Question: which of 10 crystals that contain copper has an elastic constant C33 of 113.1 GPa, within 7.0 GPa? The elastic constant C33 is calculated with PET-OMat-S in UPET 0.3.1, one candidate at a time.

The candidates and their volume per atom, taken from earlier calculations:

```
candidate           volume per atom (Å³)
CuAg2AuSn2 (P-3m1)                 19.59
Ca2CuS3 (P-6)                      27.55
TiGa5Cu2 (I4/mmm)                  14.85
AlCuAg (P3m1)                      15.13
CuGeTe2 (P4/mmm)                   23.68
GaCuHg2Te4 (I-4)                   32.23
CoCuTeSe (R3m)                     17.76
Co9Cu5 (P3m1)                      11.18
Co2Cu2Ag (R3m)                     12.75
CrCuAsBr (R3m)                     20.67
```

Trend for crystals that contain copper from earlier results: larger volume per atom, mostly lower elastic constant C33. The search follows this trend. The search begins with GaCuHg2Te4, for which the calculated elastic constant C33 is 52.9 GPa. Since the result falls short of the target, the search turns to Ca2CuS3, whose volume per atom is smaller, at 27.55 Å³. Its result is 48.8 GPa. Contrary to the rule, Ca2CuS3 lies further from the target than the previous candidate, so the volume per atom does not determine the result alone. Since the result falls short of the target, the search turns to CuGeTe2, whose volume per atom is smaller, at 23.68 Å³. Its result is 115.6 GPa. The search is complete after three runs: CuGeTe2 gives 115.6 GPa.